This brief looks among 15 crystals of space group P4/nmm for one with a volume per atom of 15.14 Å³, with a tolerance of 0.30 Å³. Runs use LDA in VASP 6.6.1, one candidate at a time.

Each candidate's mean atomic mass is known in advance. The table gives it.

```
candidate  mean atomic mass (u)
ZrCd                        102
CaHI                         56
ZrSiS                        50
HfCd                        145
BaMgPF                       53
LaAgSb2                     123
CaHCl                        26
LaCuSb2                     111
SrCuS2                       54
LaN                          76
ZrGeTe                       97
LaRuPO                       72
LuIO                        106
LaAuSb2                     145
CuBiSeO                      92
```

Among crystals of space group P4/nmm, a higher mean atomic mass has mostly gone with a larger volume per atom in earlier results. This guides which candidate I try next.

I start with ZrSiS, which gives 16.27 Å³. Too high. I pick CaHCl, with a lower mean atomic mass of 26 u, and get 15.32 Å³. This crystal fits the requirement. Search complete.